Determination of the pressure at which Au2S (Pn-3m) attains a target minimum direct gap

The pressure at which the minimum direct gap of Au2S (Pn-3m) reaches 2.764 eV, within 0.010 eV, was sought by calculations at the G0W0@PBEsol level with VASP 6.6.1. All structures had been relaxed previously, using HSE06. Only the settings 0, 1, 2 and 4 GPa can be used for the runs.

At 0 GPa, a value of 2.841 eV was obtained in the first run. A value above the target was obtained in the first run, which used a setting at one end of the range. The search is therefore continued on the one remaining side, with 1 GPa. The result is 2.766 eV. This lies within the tolerance, and the search is ended.